**Candidates from crystals of three elements with a required formation energy**

The question here is which of 11 crystals of three elements has a formation energy of -0.345 eV/atom, within 0.060 eV/atom. The formation energy is calculated one candidate at a time with MACE-MPA-0 in MACE.

Earlier calculations provide the mean nearest-neighbour distance for every candidate, as summarised below.

| candidate | mean nearest-neighbour distance (Å) |
|---|---|
| HfNb3N4 (I4/mmm) | 2.2232 |
| Ta2NbN3 (P-6m2) | 2.2149 |
| TaNb5N6 (P-62m) | 2.2251 |
| CuAuSn2 (Imm2) | 2.6878 |
| Sr2AuAs (Heusler) | 3.3254 |
| PbTiO3 (R3m) | 1.9933 |
| VMoB2 (I4_1md) | 2.0549 |
| HfTa2N3 (P-3m1) | 2.2186 |
| Cu3SbSe4 (I-42m) | 2.4583 |
| Cd3SiO5 (P4/nmm) | 1.9181 |
| Hf3Si3N8 (C2) | 1.8039 |

For crystals of three elements, previous results indicate that the formation energy is mostly higher where the mean nearest-neighbour distance is larger. This trend is used to choose candidates.

We start with HfTa2N3, which gives -1.240 eV/atom.

Since the value is too low, the next candidate is CuAuSn2, with a larger mean nearest-neighbour distance of 2.6878 Å. Its result is -0.101 eV/atom.

Following a straight line through the last two results, the target should lie near a mean nearest-neighbour distance of 2.5873 Å. The closest remaining candidate, Cu3SbSe4 at 2.4583 Å, gives -0.189 eV/atom.

That is above the target, so we choose TaNb5N6, whose mean nearest-neighbour distance of 2.2251 Å is smaller. It gives -1.087 eV/atom.

Taken together, the results and the search rule indicate that the wanted crystal should have a mean nearest-neighbour distance in the range from 2.2251 Å to 2.4583 Å. None of the untried candidates has a mean nearest-neighbour distance in this range, so the search stops here. Of all crystals computed, Cu3SbSe4 came closest, with -0.189 eV/atom.